The question is which biaxial strain in the (001) plane brings the mean nearest-neighbour distance of BaYCuRuO5 (P4mm) to 2.078 Å, within 0.002 Å. Calculations with PBEsol in VASP answer it. The set of possible settings is limited to -0.8, 0, +0.8 and +1.6 %.

The first run, at 0 %, gives 2.092 Å.

So far the result is too high. Since stretching a crystal usually moves its atoms apart, the next setting is -0.8 %. It gave 2.079 Å.

This matches the target within the tolerance. The search ends here.